Our task is to find, among 16 crystals of three elements, a crystal with a maximum zone-centre phonon frequency without LO shift of 896.58 cm⁻¹, within 20.00 cm⁻¹. Each candidate is calculated in turn with HSE06, using the unnamed code. We already know the mean atomic mass of all the candidates, and it is given in the following table.

```json
[
  {"candidate": "Ta2VC3 (P-3m1)", "mean atomic mass (u)": 75},
  {"candidate": "TiV2N (P4/nmm)", "mean atomic mass (u)": 41},
  {"candidate": "VMoSi4 (C2/m)", "mean atomic mass (u)": 43},
  {"candidate": "MgMoO4 (I4_1/a)", "mean atomic mass (u)": 31},
  {"candidate": "Al5InP6 (C222)", "mean atomic mass (u)": 36},
  {"candidate": "V6SnPb (Pm-3)", "mean atomic mass (u)": 79},
  {"candidate": "LuSiO (R-3m)", "mean atomic mass (u)": 73},
  {"candidate": "AlCu2Sn3 (Fmm2)", "mean atomic mass (u)": 85},
  {"candidate": "MgSn2P2 (R-3m)", "mean atomic mass (u)": 65},
  {"candidate": "CuBSe2 (I-42d)", "mean atomic mass (u)": 58},
  {"candidate": "Ta2VN3 (R32)", "mean atomic mass (u)": 76},
  {"candidate": "InAuSn (I4/mmm)", "mean atomic mass (u)": 144},
  {"candidate": "LaLuO3 (Pnma)", "mean atomic mass (u)": 72},
  {"candidate": "La3InO (Pm-3m)", "mean atomic mass (u)": 110},
  {"candidate": "Ba2MgS3 (P-3m1)", "mean atomic mass (u)": 66},
  {"candidate": "BaNiCu2 (R3m)", "mean atomic mass (u)": 81}
]
```

Earlier results for crystals of three elements show that those with a higher mean atomic mass mostly have a lower maximum zone-centre phonon frequency without LO shift, and this guides our choice among the candidates.

The search opens with CuBSe2, whose calculated maximum zone-centre phonon frequency without LO shift is 610.03 cm⁻¹. As the last result is too low, we pick MgMoO4, whose mean atomic mass of 31 u is lower, and find 908.86 cm⁻¹. The result lies close enough to the target of 896.58 cm⁻¹, and this crystal is therefore the one sought.